### Zn2Cd2SeS3 (P3m1): determination of the strain along [0001] under uniaxial stress that yields a target minimum direct gap

The target is a minimum direct gap of 2.10 eV for Zn2Cd2SeS3 (P3m1), with an accepted deviation of 0.01 eV. The required strain along [0001] under uniaxial stress is found from a series of HSE06@PBE calculations in GPAW 26.7.0. These calculations were performed on structures that had already been relaxed at the PBEsol level. No setting other than 0, +0.5, +1 and +1.5 % can be used in a run.

The initial setting is 0 %, for which the calculation gives 2.19 eV. The first run was made at the extreme setting of the range, and the value obtained there was too high. Only settings on one side remain, so +1 % is run next. It gives 2.13 eV. A linear estimate places the target at about +1.50 %. Since +1.5 % is the nearest setting available, the next run is made there, with a result of 2.10 eV. With this result inside the tolerance, the search is complete after three runs.

All runs described above are listed in the table below in the order in which they were carried out.

```
strain (%),minimum direct gap (eV)
0,2.19
1,2.13
1.5,2.10
```